I wanted to know at which biaxial strain in the (001) plane the volume per atom of HgTe (zinc blende) reaches 34.19 Å³, within 0.06 Å³. I answered this with calculations using r2SCAN+SOC in VASP. My runs can be set up at -4.5, -3, -1.5 and 0 % and nowhere else.

I started at 0 %, which gives 35.39 Å³. So far the value is too high. Since stretching a crystal usually gives it more volume, I moved to -3 %, which gives 34.65 Å³. Taking the last two runs and joining them by a straight line gives about -4.9 % for the target. Running -4.5 %, the closest available, gives 34.23 Å³. That result lies close enough to the target of 34.19 Å³, and the search stops after three runs.